## Setting the static permittivity of MgO (rock salt) by adjustment of biaxial strain in the (111) plane

For MgO (rock salt), the biaxial strain in the (111) plane is varied until the calculated static permittivity equals 9.1 within 0.1. All runs use r2SCAN in the unnamed plane-wave code. Only the following settings can be evaluated: -1.5, 0, +1.5 and +3 %.

The search begins at 0 %, which gives 9.7. With the value too high and only one run available, the correct direction is unknown. A run at +1.5 % gives 10.5. From a straight line through the previous two points, the target should be reached at roughly −1.1 %. The next run, at −1.5 %, gives 9.1. The result is close enough to the target, and the search stops after three runs.